We calculate the formation energy of 11 crystals that contain carbon one by one with PBEsol in CP2K 2026.2 until one reaches -0.475 eV/atom within 0.080 eV/atom. The following table shows the volume per atom of each candidate, taken from earlier calculations.

```
candidate,structure,volume per atom (Å³)
WSi2C3,P3m1,11.172
LuNi2B2C,I4/mmm,10.284
Ta6CN2,C2/m,13.288
SnC,P6_3mc,16.522
Ta4Ge3C,P-43m,21.055
Al2CS,R3m,15.452
Ge3Sn2C,P3m1,23.364
ZrTaCN,P4/mmm,11.401
HfSiCN,Cm,10.875
SiCO4,F222,10.574
TiSi2C3,P3m1,11.220
```

The choice follows a trend from earlier results for crystals that contain carbon: where the volume per atom is larger, the formation energy is mostly higher as well.

Our first calculation, for Ge3Sn2C, gives a formation energy of 0.458 eV/atom.

Since the result is too high, the next candidate has a smaller volume per atom. We choose SnC (16.522 Å³) and obtain 0.922 eV/atom.

Contrary to the rule of thumb, SnC takes the result further from the target, which shows that the volume per atom is not all that counts. To bring the result down, we take a crystal with a smaller volume per atom, namely SiCO4 at 10.574 Å³. Its result is -1.686 eV/atom.

From a linear estimate through the last two results, the target lies at a volume per atom of about 13.336 Å³. The closest remaining crystal, Ta6CN2 (13.288 Å³), gives -0.941 eV/atom.

Drawing a straight line through the two latest results, we expect the target at a volume per atom of about 14.986 Å³. We take Al2CS, at 15.452 Å³ the closest left, and obtain -0.450 eV/atom.

The result matches the target within the tolerance, which identifies this crystal as the one sought.